Calculations with PBEsol in VASP were used to determine the share of Zr replaced by Zn at which ZrCu (CsCl type) attains a density of 7.67 g/cm³, within 0.05 g/cm³. Within this study, runs can be made at 0, 33.3, 66.7 and 100 % and at no other setting.

The first run, at 33.3 %, gives 7.87 g/cm³. To establish a direction after this too-high value, we calculated at 100 %, obtaining 8.65 g/cm³. That step moved away from the target. Reversing direction to 0 % yields 7.65 g/cm³. No further settings were tried, as this value falls within the tolerance. The search thus required three runs. By interpolation between the calculated points, 7.67 g/cm³ is attained at about 3.0 %.